Which of 12 crystals of space group C2/m that contain oxygen has a Debye temperature of 441 K, within 10 K? The Debye temperature is calculated with rigid-ion Morse in LAMMPS, one candidate at a time. Values of the mean nearest-neighbour distance are available for all candidates from earlier calculations. They are set out in the following table.

| candidate | mean nearest-neighbour distance (Å) |
|---|---|
| Al4SnO8 | 1.791 |
| Mg4ZrTiO8 | 1.994 |
| Si6GeSnO16 | 1.802 |
| Zn2GeSnO6 | 1.915 |
| Li2TiCoO4 | 1.996 |
| BaZr2O5 | 2.146 |
| Sr3Ca2O5 | 2.458 |
| Er2Si2O7 | 1.719 |
| Al4SiO8 | 1.726 |
| MgTiO3 | 1.891 |
| Si2GeSnO8 | 1.827 |
| LiAlCo2O4 | 1.969 |

For crystals of space group C2/m that contain oxygen, a lower Debye temperature has mostly been found together with a larger mean nearest-neighbour distance in earlier results, and candidates are chosen on this basis. Starting with Al4SiO8, the result is 829 K. Since the result is too high, a larger mean nearest-neighbour distance is required. The candidate Sr3Ca2O5 (2.458 Å) gives 438 K. This is the crystal that was sought, and the search ends after two runs.